**Selection of a crystal from crystals that contain silicon for a set effective hole mass**

Among 9 crystals that contain silicon, a crystal with an effective hole mass of 1.47 mₑ, to within 0.05 mₑ, was sought. Candidates were calculated one after another with SCAN, using VASP 6.6.1. These calculations were performed on structures relaxed in advance with PBE.

The following table records the band gap of the candidates, taken from calculations made earlier.

```
candidate      structure  band gap (eV)
Hf4SiGeSn2O16       Pmmm            2.4
ZnSiN2              P3m1            0.9
Si3Ge7               R3m            0.6
HfTi2Si3C6          P31m            1.4
HfSi2GeO8           P2/m            2.4
SnSiO4            I4_1md            2.8
SiCO4                I-4            7.5
SiGeSn2O8           Cmm2            1.7
Zr2HfSi3C6          P31m            1.2
```

In earlier results for crystals that contain silicon, crystals whose band gap was larger mostly also had a larger effective hole mass. Candidates were chosen with this in mind. The first candidate was Zr2HfSi3C6, whose effective hole mass came out as 0.43 mₑ. The value lay below the target, so the search moved to a larger band gap. For SnSiO4, with 2.8 eV, the calculation gave 1.48 mₑ. The crystal was therefore the one sought, and the search concluded.